### The pressure required for a given lattice parameter a of ZrPtGe (half-Heusler)

This entry determines the pressure at which ZrPtGe (half-Heusler) attains a lattice parameter a of 6.104 Å, within a tolerance of 0.004 Å. The calculations use PBEsol and were run in Quantum ESPRESSO 7.5. Only the settings 0, 2, 4 and 6 GPa are accessible to calculation.

The first run, at 4 GPa, gives 6.080 Å. The value obtained so far is too low. Since pressure usually shortens the lattice parameters, the next run is made at 0 GPa, which gives 6.128 Å. A linear estimate from the last two results places the target near 2.0 GPa. The run is therefore made at 2 GPa, the closest setting available, and yields 6.103 Å. The target is reached at 2 GPa, with 6.103 Å. A total of three runs was needed.